**Screening crystals that contain lead for a target effective hole mass**

Question: which of 12 crystals that contain lead reaches an effective hole mass of 0.35 mₑ, to within 0.02 mₑ? Candidates are run one after another with PBEsol in GPAW 26.7.0.

Earlier calculations have already provided the band gap for all candidates. They are:

```
candidate    structure  band gap (eV)
Hg2PbSeS2        I-4m2            0.5
MgPbS2            R-3m            0.7
ZrSn2PbO6        Fm-3m            1.7
SnPb5Te6          C2/m            0.4
TaPb2BiO6         C2/m            1.6
CdPb2S3           Immm            0.4
SrHfTiPbO6        Pmmm            2.2
LaTa3Pb3O12        R3m            2.9
TaPbNO2         P4/mmm            0.3
CaZr2PbO6         Amm2            3.2
ZrSnPb2O6          R3m            2.9
PbSb2O6          P-31m            2.0
```

For crystals that contain lead, earlier results point to a rule: a larger band gap usually means a larger effective hole mass. That guides the choice of candidates. The first candidate is TaPbNO2, with an effective hole mass of 0.30 mₑ. Too low. We move to a larger band gap and try Hg2PbSeS2 (0.5 eV), which gives 0.36 mₑ. The search ends with Hg2PbSeS2, at 0.36 mₑ, which meets the target of 0.35 mₑ.